The question is at which thickness of a film with (11-20) faces the ionisation energy of KCaCO3F (P-6m2) reaches 5.56 eV, within 0.01 eV. Calculations with PBE+D3(BJ) in SIESTA provide the answer. Only the settings 5.1, 7.6, 10.2 and 12.7 Å can be examined, as the runs are restricted to these values.

Starting at 12.7 Å, the calculation gives 5.58 eV.

With the first run placed at one end of the range of settings and its result too high, the remaining candidates all lay on one side, and the following run, at 10.2 Å, gave 5.56 eV.

That result falls within the tolerance, which brought the search to an end.